For PbSe (rock salt), we search for the share of Se replaced by S that gives a lattice parameter a of 6.223 Å within 0.010 Å. The calculations use PBE in VASP. Only the settings 0, 25, 50, 75 and 100 % are open to calculation.

We start at 50 % and obtain 6.122 Å. The result falls short of the target, but one run alone does not indicate the direction. A second run at 75 % gives 6.068 Å. A straight line through the two latest results crosses the target near 3 %. We therefore calculate at 0 %, the nearest setting, and get 6.222 Å. With this value inside the tolerance, no further run is needed.